# Finding the right strain along [001] under uniaxial stress for the transverse strain of CuBiTeO (P4/nmm)

Our aim was to tune the strain along [001] under uniaxial stress until the transverse strain of CuBiTeO (P4/nmm) came within 0.06 % of -0.54 %. All runs were done in UPET 0.3.1 with PET-OMAD-S. The runs were limited to -3, -1.5, +1.5 and +3 %, so no other settings were available to us.

At +1.5 %, the result is -0.37 %. Since a crystal that is stretched in one direction usually shrinks across it and our value was too high, it made sense to try +3 % next. That run gave -0.67 %. Neither +1.5 % nor +3 % gets within the tolerance of the target, even though -0.54 % lies between their results and no setting lies between them. The best we have is +3 % at -0.67 %. Interpolating linearly gives an estimate of about +2.4 %.